### Searching crystals of space group R-3m for a target maximum atomic spin moment

Search among 8 crystals of space group R-3m for one with a maximum atomic spin moment of 2.88 μB, with a tolerance of 0.08 μB. The maximum atomic spin moment of each candidate is calculated in turn, with LDA in Quantum ESPRESSO 7.5. Relaxation of the structures was done separately, with PBE, ahead of these runs. From earlier runs, the density of states near the Fermi level of each candidate is as follows.

| candidate | DOS within 0.2 eV of the Fermi level (states/eV per atom) |
|---|---|
| FeCo | 1.2 |
| FePt | 0.9 |
| MnCuS2 | 0.4 |
| MnCuTe2 | 0.4 |
| Co2RhIr | 1.5 |
| FePd | 0.9 |
| MnCuSe2 | 0.3 |
| Nb2Ni3Ag | 1.6 |

Previous data on crystals of space group R-3m link a higher density of states near the Fermi level to a smaller maximum atomic spin moment in most cases, and that steers which candidate comes next.

A first calculation on MnCuTe2 returns 3.86 μB.

The result lies above the target, so the search moves to a higher density of states near the Fermi level. FePt, at 0.9 states/eV per atom, gives 2.90 μB.

FePt meets the target with 2.90 μB, after two runs.